## Identification of a crystal with a prescribed maximum zone-centre phonon frequency without LO shift among crystals that contain bromine

To identify which of 8 crystals that contain bromine reaches a maximum zone-centre phonon frequency without LO shift of 328.7 cm⁻¹ within 30.0 cm⁻¹, the maximum zone-centre phonon frequency without LO shift is calculated candidate by candidate with PBEsol as implemented in VASP.

The volume per atom of each candidate, known from earlier calculations, is listed in the following table.

| candidate | structure | volume per atom (Å³) |
|---|---|---|
| K2SnBr6 | Fm-3m | 32.40 |
| Ca3AsBr3 | Pm-3m | 28.78 |
| NaAgIBr | R3m | 27.17 |
| K2IBrO6 | Cm | 16.87 |
| NaBrO3 | P2_13 | 14.86 |
| RbBr | zinc blende | 55.86 |
| RbBrF6 | R-3 | 16.30 |
| LiCuBr2 | Pmn2_1 | 23.03 |

Earlier results indicate that, within crystals that contain bromine, the maximum zone-centre phonon frequency without LO shift mostly falls as the volume per atom rises: those with a larger volume per atom have a lower maximum zone-centre phonon frequency without LO shift. The search was directed on this basis.

The first candidate is NaAgIBr, for which a maximum zone-centre phonon frequency without LO shift of 145.8 cm⁻¹ is obtained.

The value is too low, and K2IBrO6, having a smaller volume per atom of 16.87 Å³, is therefore examined. It gives 783.4 cm⁻¹.

A straight line through the last two results places the target at a volume per atom of about 24.22 Å³. Of the remaining candidates, LiCuBr2 comes nearest (23.03 Å³) and gives 337.7 cm⁻¹.

This crystal is therefore the one that was sought, and the search was concluded after three runs.